We search 14 crystals that contain aluminium for an elastic constant C11 of 320.60 GPa, allowing 8.00 GPa. The elastic constant C11 of each candidate is computed separately with MACE-MPA-0 in MACE.

Earlier calculations give the mean nearest-neighbour distance of each candidate:

```
candidate  structure  mean nearest-neighbour distance (Å)
AlNO4            I-4                               1.4467
ScAl3O6           R3                               1.8978
AlCuIr          P3m1                               2.5317
AlGa4P5          I-4                               2.3830
Al3NiPtIr       P4mm                               2.5632
Ti4AlAsC2      P-6m2                               2.2821
TiAl3Co3W       R-3m                               2.5924
Al2GaCo2        P3m1                               2.4253
CaAl6          Pm-3m                               2.7349
ZrTaAlC        P-6m2                               2.3892
GaAlN2          P3m1                               1.9221
Al3Cu2Pt      P4/mmm                               2.6106
Ti2AlN3       P6_3mc                               1.9376
AlInNi2       P4/mmm                               2.6244
```

In earlier results for crystals that contain aluminium, the mean nearest-neighbour distance and the elastic constant C11 mostly moved in opposite directions, with a larger mean nearest-neighbour distance matching a lower elastic constant C11. This informs which candidate comes next.

The first result, for Ti4AlAsC2, is 281.34 GPa.

The value is short of the target, so we pick GaAlN2, whose mean nearest-neighbour distance is smaller at 1.9221 Å. The calculation gives 322.18 GPa.

This crystal falls within the tolerance and is therefore the match. The search took two runs.